Calculations at the r2SCAN level in GPAW are used here to find at which biaxial strain in the (001) plane the band gap of Ga2HgSe4 (I-4) equals 1.468 eV, within 0.003 eV. For now, the runs are limited to the settings -2, -1, 0, +1 and +2 %.

The search begins at +1 %, which gives 1.427 eV. Since the value is too low and a single run gives no direction, −1 % is tried next, with a result of 1.467 eV. With this result inside the tolerance, no further runs are needed.